The task is to locate the pressure for which the volume per atom of Si3GeO8 (Pmmm) equals 8.239 Å³, with a tolerance of 0.020 Å³. All runs use rigid-ion Morse in LAMMPS. Calculations are available only at 0, 5, 10 and 15 GPa, so the question can be answered only for these settings.

Starting at 0 GPa, the calculation returns 8.613 Å³. Given that pressure lowers the volume per atom, and that the present value is too high, the setting 5 GPa follows. Its result is 8.473 Å³. According to a linear estimate from the last two runs, the target lies at about 13.4 GPa. A run at the nearest available setting, 15 GPa, gives 8.230 Å³. That value is acceptable, and the search is complete.

Listed in the table that follows are all of the runs discussed above, from first to last.

| pressure (GPa) | volume per atom (Å³) |
|---|---|
| 0 | 8.613 |
| 5 | 8.473 |
| 15 | 8.230 |